Calculations with HSE06 in VASP 6.6.1 were used to find the share of Te replaced by Se giving Bi3SbTe6 (single layer) an electron affinity of 4.304 eV, within 0.030 eV. The structures used here came from an earlier relaxation with PBEsol. Runs were possible only at the following settings: 0, 33.3, 50 and 83.3 %.

At 50 %, the first run gave 4.715 eV. The value was too high. With only one run, the direction was unknown, so a second run followed at 0 %, giving 4.292 eV. The result fell within the tolerance, and no further runs were needed.